**A target change in volume per atom among point defects in crystals that contain selenium**

We search 11 point defects in crystals that contain selenium for a change in volume per atom of 2.1 %, within 0.1 %, calculating one candidate at a time with SevenNet-l3i5+D3(BJ) in SevenNet 0.13.0.

Earlier calculations provide the distance to the site's neighbours for each of the candidates, which we collect in the table below.

```json
[
  {"candidate": "SiSe2", "crystal structure": "Ibam", "defect": "12.5% Al, +1% biaxial strain in the (100) plane", "mean distance to neighbours (Å)": 2.412},
  {"candidate": "W2Mo2Se7S", "crystal structure": "Pm", "defect": "P-doped, cell of 24 atoms", "mean distance to neighbours (Å)": 2.419},
  {"candidate": "MgSe", "crystal structure": "wurtzite", "defect": "2.78% S", "mean distance to neighbours (Å)": 2.460},
  {"candidate": "Zn4Hg4SeS7", "crystal structure": "P3m1", "defect": "4.76% Bi", "mean distance to neighbours (Å)": 2.789},
  {"candidate": "BiSe", "crystal structure": "P-3m1", "defect": "16.7% Pb", "mean distance to neighbours (Å)": 3.074},
  {"candidate": "BiSbTe2Se", "crystal structure": "Pm", "defect": "12.5% I", "mean distance to neighbours (Å)": 3.404},
  {"candidate": "HgSe", "crystal structure": "P3_221", "defect": "Te-doped, cell of 24 atoms", "mean distance to neighbours (Å)": 2.709},
  {"candidate": "BiSb3Te3Se3", "crystal structure": "R3m", "defect": "Br-doped, cell of 30 atoms", "mean distance to neighbours (Å)": 3.141},
  {"candidate": "FeSe2", "crystal structure": "Pnnm", "defect": "Sb-doped, cell of 24 atoms", "mean distance to neighbours (Å)": 2.514},
  {"candidate": "GaCuSe2", "crystal structure": "I-42d", "defect": "Ru-doped, cell of 32 atoms", "mean distance to neighbours (Å)": 2.402},
  {"candidate": "WMo3Se5S3", "crystal structure": "P3m1", "defect": "20% As", "mean distance to neighbours (Å)": 2.558}
]
```

Among point defects in crystals that contain selenium, a larger distance to the site's neighbours has mostly gone together with a larger change in volume per atom in earlier results. This trend, which we apply only within point defects in crystals that contain selenium, guides our choice.

The first candidate is Ru-doped GaCuSe2, whose change in volume per atom comes out at −0.7 %.

Since the result is below the target, we turn to a crystal with a larger distance to the site's neighbours, namely BiSe with 16.7% Pb (3.074 Å). It gives −0.7 %.

The result is too low, so we pick BiSbTe2Se with 12.5% I, which has a larger distance to the site's neighbours of 3.404 Å. Its calculation gives 2.1 %.

This crystal satisfies the target of 2.1 %, which ends the search.